Among 11 crystals that contain zirconium, which one reaches a density of 8.962 g/cm³, within 0.100 g/cm³? Candidates are calculated one by one with PBE in VASP 6.6.1.

The table lists the known mean atomic mass for each candidate.

<table>
<tr><th>candidate</th><th>structure</th><th>mean atomic mass (u)</th></tr>
<tr><td>Zr4Hf3Si</td><td>Pmm2</td><td>116</td></tr>
<tr><td>ZrHfO4</td><td>I4_1/a</td><td>56</td></tr>
<tr><td>ZrMnAlCo</td><td>F-43m</td><td>58</td></tr>
<tr><td>ZrHfTiN3</td><td>P-6m2</td><td>60</td></tr>
<tr><td>Zr2NbGeO8</td><td>P-4m2</td><td>40</td></tr>
<tr><td>ZrTa4C5</td><td>C2/m</td><td>88</td></tr>
<tr><td>ZrGeO4</td><td>I4_1/a</td><td>38</td></tr>
<tr><td>ZrGa2</td><td>Fddd</td><td>77</td></tr>
<tr><td>ZrHfAl2Si2</td><td>P-3m1</td><td>63</td></tr>
<tr><td>Zr3C</td><td>P6_322</td><td>71</td></tr>
<tr><td>ZrTiNb2N4</td><td>C2/m</td><td>48</td></tr>
</table>

To pick the next candidate, it helps that earlier results for crystals that contain zirconium show the density mostly rising with the mean atomic mass: a higher mean atomic mass tends to mean a higher density. The first candidate is Zr3C, and its density comes out as 6.213 g/cm³. To bring the value up, Zr4Hf3Si is next, as its mean atomic mass is higher (116 u). The result is 8.882 g/cm³. With that, the search is over, since this crystal meets the target within tolerance.